Share of Au replaced by Ag as a route to a target volume per atom in Au (fcc)

Calculations with PET-MAD-S 1.6 in UPET serve to find the share of Au replaced by Ag that brings the volume per atom of Au (fcc) to 17.695 Å³, to within 0.020 Å³. Calculations are available only at 0, 25, 50, 75 and 100 %, so the answer must be chosen from these settings.

At 50 %, the starting point, the result is 17.611 Å³. The result lies below the target, but one run cannot tell which way the setting should move. A run at 0 % gives 17.818 Å³. A linear estimate from the last two results puts the target at about 30 %, so the run is made at 25 %, the closest setting available, and gives 17.687 Å³. This agrees with the target of 17.695 Å³ within the tolerance, so the search ends after three runs.